Finding the biaxial strain in the (10-10) plane that sets the volume per atom of TaMoN2 (P-3m1)

For TaMoN2 (P-3m1) we seek the biaxial strain in the (10-10) plane that brings its volume per atom to 10.39 Å³, allowing a tolerance of 0.02 Å³. The calculations are run with PET-OMAD-S in UPET. It should be borne in mind that the computations are limited to -1.6, -0.8, 0, +0.8 and +1.6 %.

At 0 % the calculation gives 10.21 Å³. It is known that stretching a crystal usually gives it more volume. With the present result too low, that points us towards +0.8 %, and the calculation there gives 10.31 Å³. A straight line through the last two runs reaches the target at about +1.44 %. The nearest available setting is +1.6 %, which gives 10.43 Å³. The search therefore ends without a setting that satisfies the tolerance. Settings +0.8 % and +1.6 % are neighbours and their results bracket 10.39 Å³, yet both miss it by too much. The best we can offer is +1.6 %, with 10.43 Å³, and a linear estimate puts the target at about +1.33 %.